Calculations with PET-OMat-S+D3(BJ) in UPET are used to find, among 15 crystals that contain arsenic, one whose bulk modulus is 74 GPa within 1 GPa. Candidates are taken one at a time.

For each candidate, the formation energy is already known from previous calculations and is tabulated below.

| candidate | formation energy (eV/atom) |
|---|---|
| Ga4InAs4P (I-4) | -0.2759 |
| Al3Ga3Sb2As4 (Cm) | -0.2408 |
| Mg2Ge2Sb3As (C2) | -0.0373 |
| Al2SbAs (R3m) | -0.1967 |
| AlGaInSb2As (Pm) | -0.0949 |
| Al3AsP2 (Pmm2) | -0.5182 |
| CdAs2 (I4_122) | 0.0093 |
| Al4Ga2Sb4AsP (P3m1) | -0.1553 |
| As2Te2Se (R-3m) | -0.0729 |
| As3PSe6 (Pm) | -0.0899 |
| Al3SbAs2 (P3m1) | -0.2586 |
| AlGaIn2Sb3As (Amm2) | -0.0817 |
| Ga5Sb4As (I-4) | -0.1214 |
| Ga3In2AsP4 (Imm2) | -0.2766 |
| Ga2AsP (Cm) | -0.3426 |

Previous work on crystals that contain arsenic shows that a higher formation energy usually goes with a lower bulk modulus. Within crystals that contain arsenic, this serves as a guide when choosing which candidate to calculate.

1. For As3PSe6, the first candidate, the bulk modulus comes out at 31 GPa.
2. Since the result falls short of the target, Al3AsP2 is chosen next for its lower formation energy of -0.5182 eV/atom. Its value is 83 GPa.
3. The value is too high. A crystal with a higher formation energy is taken next, Ga2AsP (-0.3426 eV/atom), and gives 74 GPa.

This is the crystal sought, as its value is close enough to 74 GPa.